At what strain along [001] under uniaxial stress does the mean nearest-neighbour distance of AlIn5P6 (Cm) reach 2.505 Å, within 0.001 Å? We answer this with SevenNet-0 calculations in SevenNet. We can carry out calculations at -1.5, 0, +1.5 and +3 %, and at no other settings.

Starting at +1.5 %, we obtain 2.514 Å. The value so far is too high. Since stretching a crystal usually moves its atoms apart, the next run uses -1.5 %, which gives 2.505 Å. That meets the tolerance, and the search finishes after two runs.